### Finding the share of O replaced by N that gives KLaTi2O6 (P4/mmm) a target maximum gap near the Fermi level

At which share of O replaced by N does the maximum gap near the Fermi level of KLaTi2O6 (P4/mmm) come to 0.79 eV, within 0.05 eV? This is determined here with LDA calculations carried out in CP2K. Structural relaxation had been carried out with r2SCAN before the properties were calculated. The calculations are possible at the settings 0, 4.17, 8.33 and 16.67 % and at no others.

The search begins at 4.17 %, where the result is 1.04 eV. The value lies above the target. Since one run alone does not indicate the direction to take, a second calculation is done at 16.67 %, which gives 0.65 eV. The last two runs define a straight line that crosses the target at about 12.2 %. Of the available settings, 8.33 % is closest, and it yields 0.81 eV. The value now agrees with the target of 0.79 eV within the tolerance, and the search is complete after three runs.

All runs described in this section appear in the following table, listed in the sequence in which they were made.

<table>
<tr><th>share replaced (%)</th><th>max. gap near the Fermi level (eV)</th></tr>
<tr><td>4.17</td><td>1.04</td></tr>
<tr><td>16.67</td><td>0.65</td></tr>
<tr><td>8.33</td><td>0.81</td></tr>
</table>